## Which of the crystals that contain silicon has the wanted minimum direct gap

Target minimum direct gap: 2.0 eV, within 0.2 eV. Candidates: 10 crystals that contain silicon. Calculated one by one, PBE+D2, Quantum ESPRESSO 7.5. The table lists the mean nearest-neighbour distance for each candidate. These values come from earlier calculations.

| candidate | structure | mean nearest-neighbour distance (Å) |
|---|---|---|
| SiO2 | Fd-3m | 1.6148 |
| Si3N4 | P6_3/m | 1.7381 |
| SiO2 | P6_222 | 1.6182 |
| ZnSiN2 | P3m1 | 1.7853 |
| SiO2 | P3_221 | 1.6232 |
| Si5Ge3 | P-43m | 2.3614 |
| SiO2 | fluorite | 1.9727 |
| SiC | zinc blende | 1.8849 |
| SiO2 | Ima2 | 1.6198 |
| ZnSiN2 | R3m | 1.7831 |

Earlier results on crystals that contain silicon: as the mean nearest-neighbour distance rises, the minimum direct gap mostly falls. A larger mean nearest-neighbour distance usually means a smaller minimum direct gap. This guides which candidate to try.

Began with SiO2 (P3_221), which gives 6.2 eV.

The value is too high. With a larger mean nearest-neighbour distance of 1.9727 Å, SiO2 (fluorite) is next and gives 2.1 eV.

That matches the target of 2.0 eV. This is the crystal we looked for.